### Finding the biaxial strain in the (0001) plane that gives AlGaInP3 (P3m1) a chosen minimum direct gap

Which biaxial strain in the (0001) plane gives AlGaInP3 (P3m1) a minimum direct gap of 1.927 eV within 0.009 eV? Runs with LAK in VASP 6.6.1 answer this. Before these calculations, all structures were relaxed with PBE. Calculations can be run at -3, -2, -1 and 0 % and at no other settings.

The first run, at 0 %, gives 1.843 eV. Since the first run, at an extreme setting, fell short, the remaining candidates all lie on one side. -2 % gives 1.999 eV.

The last two runs, joined by a straight line, put the target near -1.1 %. At -1 %, the closest setting available: 1.931 eV. That matches 1.927 eV within tolerance, and the search stops here, after three runs.